The goal is a minimum direct gap of 0.60 eV for Si2Ge3Sn (Cc), with a tolerance of 0.02 eV. We vary the biaxial strain in the (001) plane and calculate each case with PBEsol in CP2K 2026.2. A different method, r2SCAN, was used to relax the structures first. Runs can only be made at -1.5, -0.75, 0 and +0.75 %.

A first calculation at +0.75 % gives 0.26 eV. The opening run, at one extreme of the settings, fell short of the target. Because of this, only settings on one side are left. We try 0 % next and obtain 0.45 eV.

Following the straight line through the last two runs leads to about -0.59 %. So the next run is at -0.75 %, which yields 0.59 eV. This meets the target of 0.60 eV within the tolerance. The search took three runs.